We look for the pressure that gives Si (R-3) a volume per atom of 17.710 Å³, within 0.060 Å³, using SCC-DFTB calculations in DFTB+ 25.1. The available runs cover 0, 2.5, 5 and 7.5 GPa and nothing in between.

At 7.5 GPa, the first calculation yields 17.031 Å³. So far the result is too low, and pressure lowers the volume per atom. That points the search toward 2.5 GPa, where the value becomes 17.740 Å³. This result falls inside the tolerance, and the search stops here. An interpolation between the runs places exactly 17.710 Å³ near 2.71 GPa.